The aim is to find the pressure that gives LaYO3 (P3m1) a lattice parameter a of 3.787 Å, within 0.002 Å. This is worked out with a series of calculations using vdW-DF-cx in SIESTA 5.4.2. The choice is limited to the settings that can actually be calculated, namely 0, 2.5, 5, 7.5 and 10 GPa.

The first run, at 0 GPa, gives 3.803 Å. Physics gives a clear hint here, since pressure usually shortens the lattice parameters. As the value so far is too high, the next step is 2.5 GPa, which yields 3.788 Å. That is within the tolerance, so the search ends here after two runs.